Among 12 crystals of space group Pmm2, we look for one whose formation energy equals −2.67 eV/atom to within 0.10 eV/atom. The formation energy is calculated with MACE-MPA-0 in MACE 0.3.16, one candidate after another.

From earlier calculations we already know the mean nearest-neighbour distance of each candidate, as listed in the following table.

| candidate | mean nearest-neighbour distance (Å) |
|---|---|
| Ba2TaBiO6 | 2.15 |
| ScBiO3 | 2.15 |
| ZnSnBiP | 2.54 |
| NiPdSi2 | 2.39 |
| KLaSn2O6 | 2.21 |
| Ba10Al10InSn | 3.19 |
| Ba2LaCu2BiO7 | 2.24 |
| TiSi2Ge4SnO16 | 1.85 |
| Ti2PdPt | 2.74 |
| W2SiC | 2.28 |
| YGaIn2As4 | 2.79 |
| Hf3TiO8 | 1.99 |

Since earlier results for crystals of space group Pmm2 mostly pair a larger mean nearest-neighbour distance with a higher formation energy, we can use the mean nearest-neighbour distance to steer the search among these candidates. Our first choice is Ti2PdPt, for which we obtain −0.75 eV/atom. This is too high, so a crystal with a smaller mean nearest-neighbour distance is chosen next: Ba2TaBiO6, with a mean nearest-neighbour distance of 2.15 Å. It gives −2.61 eV/atom. This crystal thus meets the target of −2.67 eV/atom within the tolerance, and the search is complete after two runs.